Problem: from 17 point defects in crystals that contain selenium, find a crystal with a change in volume per atom of −1.787 % (tolerance 0.100 %). The change in volume per atom is computed with PBE+D3(BJ) in VASP for one candidate at a time.

The distance to the site's neighbours of each candidate is known from earlier calculations and is listed below.

```
candidate   crystal structure                      defect  mean distance to neighbours (Å)
W2Mo2SeS7                P3m1  Cl-doped, cell of 48 atoms                            2.498
W3MoTe2Se6               P3m1  As-doped, cell of 36 atoms                            2.536
WMoSe4                  P-3m1                      25% Sb                            2.818
NbMoSeS3                 P3m1   P-doped, cell of 24 atoms                            2.427
SbSeI                    Pnma                      25% Pb                            3.117
TaWSe2S2                 P3m1  Cr-doped, cell of 24 atoms                            2.428
Mo4Se5S3                   Cm                       10% P                            2.404
Mo2TeSe2S                P3m1                    12.5% As                            2.517
Sb2TeSe2                  R3m   P-doped, cell of 35 atoms                            2.622
Sb4Se3SI4                  Pm  Cl-doped, cell of 24 atoms                            2.869
HfSn3Se6S2               P3m1  As-doped, cell of 36 atoms                            2.690
Sn3Se4S2                 P3m1                    12.5% Cl                            2.799
Pt2Te2SeS                  Pm                    12.5% As                            2.553
Ga2In2Se3S               P3m1  Zn-doped, cell of 32 atoms                            2.450
ZrSnSe4                 P-3m1  Bi-doped, cell of 24 atoms                            2.833
NbInTe2Se2               P2/m   S-doped, cell of 24 atoms                            2.574
Sn2Te2SeS                P3m1                    12.5% Bi                            2.826
```

The choice is guided by a trend seen in earlier results for point defects in crystals that contain selenium: where the distance to the site's neighbours is larger, the change in volume per atom is mostly larger.

1. For As-doped W3MoTe2Se6, chosen first, the result is −0.422 %.
2. This is too high, so a crystal with a smaller distance to the site's neighbours is taken next: Mo4Se5S3 with 10% P, with 2.404 Å. It gives −1.719 %.

With a result this close to −1.787 %, this crystal is the one looked for, and the search is complete.